Using VASP with PBEsol, we search for the pressure giving NaN3 (C2/m) a maximum zone-centre phonon frequency without LO shift of 2262.35 cm⁻¹, within 2.00 cm⁻¹. Only the settings 0, 1.5, 3, 4.5 and 6 GPa are available for runs.

Starting at 0 GPa, the calculation yields 2249.55 cm⁻¹. Because the first run already sat at one end of the range and came out too low, the search can only move to one side. With 1.5 GPa, the result is 2262.75 cm⁻¹. Since this falls within the tolerance, no further run is needed.